**Locating the pressure that yields a desired density for HfRh3 (Cu3Au type)**

The aim is a density of 13.311 g/cm³ (tolerance 0.030 g/cm³) for HfRh3 (Cu3Au type), to be reached by varying the pressure. Calculations use RPBE in GPAW. Only the settings 0, 4, 8 and 12 GPa are admissible for the calculations.

We start at 12 GPa and obtain 13.537 g/cm³.

The value obtained so far is too high. It is known that pressure raises the density, so the search moves to 8 GPa and obtains 13.321 g/cm³.

This value falls inside the tolerance, which concludes the search.